**Search among films with (010) faces for a wanted ionisation energy**

The task was to find which of 9 films with (010) faces had an ionisation energy of 5.153 eV, within 0.030 eV. The ionisation energy was calculated with PBE in GPAW for one candidate at a time.

The band gap of each candidate was already known from earlier calculations and is listed below.

<table>
<tr><th>candidate</th><th>crystal structure</th><th>film</th><th>band gap (eV)</th></tr>
<tr><td>Y2ScInN4(010)</td><td>Cm</td><td>6.8 Å</td><td>0.72</td></tr>
<tr><td>Al4As3P(010)</td><td>Cm</td><td>4.0 Å</td><td>2.01</td></tr>
<tr><td>InCuSeS(010)</td><td>Cc</td><td>12.1 Å</td><td>0.49</td></tr>
<tr><td>KYC4(010)</td><td>C2/m</td><td>7.7 Å</td><td>2.67</td></tr>
<tr><td>BeCd2Se2S(010)</td><td>Imm2</td><td>18.4 Å</td><td>1.24</td></tr>
<tr><td>AlIn2As3(010)</td><td>Cc</td><td>19.2 Å</td><td>0.68</td></tr>
<tr><td>LiAg3Br4(010)</td><td>C2/m</td><td>6.1 Å</td><td>1.37</td></tr>
<tr><td>Al2In3As4P(010)</td><td>Cm</td><td>6.3 Å</td><td>0.56</td></tr>
<tr><td>Ga3In2P5(010)</td><td>Cm</td><td>6.0 Å</td><td>0.62</td></tr>
</table>

Earlier results for films with (010) faces showed that those with a larger band gap mostly had a higher ionisation energy, and this guided the choice of candidates.

1. The search began with LiAg3Br4(010). Its ionisation energy was calculated as 5.541 eV.
2. Because the last result was too high, Y2ScInN4(010), with a smaller band gap of 0.72 eV, was calculated next and gave 3.769 eV.
3. Drawing a straight line through the last two results gave a band gap of about 1.23 eV for the target. We chose BeCd2Se2S(010), whose band gap of 1.24 eV was nearest among those left, and obtained 5.411 eV.

After three runs, the search was stopped. The results and the search rule placed the band gap of the wanted crystal between 0.72 eV and 1.24 eV, and no remaining candidate had a value there. Of the crystals computed, BeCd2Se2S(010) came closest, with 5.411 eV against the target of 5.153 eV.